Screening of crystals that contain cobalt for a target density

Calculations with r2SCAN+rVV10 in the unnamed plane-wave code are used to find, among 9 crystals that contain cobalt, a crystal whose density equals 5.60 g/cm³ to within 0.20 g/cm³. Only one candidate is calculated at a time.

For all candidates, the mean atomic mass is available beforehand. The values are listed below.

| candidate | mean atomic mass (u) |
|---|---|
| LiGaCo2O4 (C2/m) | 32.32 |
| Li2MnCoP2 (P-4m2) | 31.62 |
| Hf3CoNiSi3 (Cmc2_1) | 92.17 |
| Co2Pt3Si10 (I4/mmm) | 65.60 |
| CoI2 (CdI2 type) | 104.24 |
| Y2Ga8Co (P4/mmm) | 72.23 |
| Cr3Co3Ir2 (P-6m2) | 89.65 |
| Y2CoSn8 (P4/mmm) | 107.86 |
| Al6CoNi3Ru2 (Cmmm) | 49.92 |

Among crystals that contain cobalt, earlier results indicate that the density is mostly higher where the mean atomic mass is higher. This trend was used in selecting candidates.

1. A first calculation is performed for Y2Ga8Co and yields a density of 6.85 g/cm³.
2. This result is too high, so a crystal with a lower mean atomic mass is taken next: Co2Pt3Si10, with a mean atomic mass of 65.60 u. It gives 7.57 g/cm³.
3. For Co2Pt3Si10, the deviation from the target increased rather than decreased, indicating that the mean atomic mass does not fully account for the result. The search proceeds nonetheless. With the result above the target, Al6CoNi3Ru2 is selected next for its lower mean atomic mass of 49.92 u. This yields 6.84 g/cm³.
4. A crystal with a lower mean atomic mass is required because the result lies above the target. LiGaCo2O4, with a mean atomic mass of 32.32 u, is calculated next and gives 5.62 g/cm³.

As this value lies within the tolerance of the target, the search among the crystals was concluded with this candidate.